### Finding a target band gap among crystals that contain aluminium

The task: find, among 10 crystals that contain aluminium, a crystal whose band gap is 1.34 eV, within 0.20 eV. Each candidate gets its own HSE06 calculation in VASP 6.6.1. LDA supplies the relaxed structures on which these calculations rest. The mean atomic mass is known for all candidates. The table collects it.

| candidate | structure | mean atomic mass (u) |
|---|---|---|
| GaAlP2 | P3m1 | 40 |
| YScAlN3 | P3m1 | 34 |
| AlGaSbAs | P3m1 | 73 |
| AlSb | zinc blende | 74 |
| HfTi3AlN3 | P-3m1 | 49 |
| ScAl2GaO6 | R3 | 26 |
| ScAlGaInO6 | R3 | 35 |
| AlTlSe2 | I4/mcm | 97 |
| InAlSb2 | Ima2 | 96 |
| AlGa2InS6 | R3 | 47 |

Earlier results on crystals that contain aluminium point to a trend: where the mean atomic mass is higher, the band gap is mostly smaller. This trend guides the choice.

We start with ScAl2GaO6, whose band gap comes out at 6.61 eV. We need a lower value, so we choose InAlSb2, with a higher mean atomic mass of 96 u. Its result is 1.46 eV. This crystal meets the requirement, and we end the search.